Looking among 8 germanium-doped crystals that contain silicon for a substitution energy of 0.191 eV within 0.020 eV. Substitution energy is calculated for one candidate at a time, with LDA in CP2K 2026.2. The change in volume per atom of each candidate is known from earlier calculations.

| candidate | crystal structure | defect | change in volume (%) |
|---|---|---|---|
| Cu2HgSiSe4 | I-4 | Ge-doped, cell of 32 atoms | 0.794 |
| SiP2 | Pa-3 | Ge-doped, cell of 24 atoms | 1.345 |
| Si | R-3 | Ge-doped, cell of 32 atoms | 0.408 |
| ZnSiP2 | I-42d | Ge-doped, cell of 32 atoms | 0.576 |
| ZnSiAsP | Cc | Ge-doped, cell of 32 atoms | 0.551 |
| CoNi3Si8 | Cmmm | Ge-doped, cell of 24 atoms | 1.058 |
| SiPbC2 | P3m1 | Ge-doped, cell of 48 atoms | 0.473 |
| Si4SnC5 | P3m1 | Ge-doped, cell of 40 atoms | -1.695 |

For germanium-doped crystals that contain silicon, earlier results link a larger change in volume per atom mostly to a higher substitution energy, which guides the next choice.

The first candidate, Ge-doped Cu2HgSiSe4, gives 0.351 eV. This is too high, so a crystal with a smaller change in volume per atom is taken next: Ge-doped ZnSiP2, whose change in volume per atom is 0.576 %. It gives 0.438 eV. Against the rule of thumb, Ge-doped ZnSiP2 lies further from the target. Change in volume per atom is not the whole story. Continuing. To bring the result down, Ge-doped Si was tried, having a smaller change in volume per atom of 0.408 %. It gives 0.194 eV. This crystal meets the target of 0.191 eV within tolerance. Search ends.